# Tuning the volume per atom of SiC (wurtzite) by share of Si replaced by Ge

The question here concerns SiC (wurtzite): for what share of Si replaced by Ge is its volume per atom equal to 10.30 Å³, within 0.05 Å³? I address it with LDA, as implemented in GPAW 26.7.0. Calculations are available only at the following settings: 0, 16.7, 50, 83.3 and 100 %.

I started the search at 100 %, where the value comes out as 11.71 Å³. I began at one end of the range of settings, and the result there was too high. All remaining candidates lie on the opposite side, so the second run uses 83.3 %. It gives 11.44 Å³.

A linear estimate from the last two results places the target near 13 %. I therefore ran at 16.7 %, the closest setting available, which gives 10.43 Å³. That step was in the right direction but too short. The next run, further on at 0 %, gives 10.19 Å³. No setting meets the tolerance. The target of 10.30 Å³ lies between the results for 0 % and 16.7 %, two neighbouring settings, but neither comes close enough. The nearer of the two is 0 %, with 10.19 Å³, and a straight line between the two results reaches the target at about 8 %.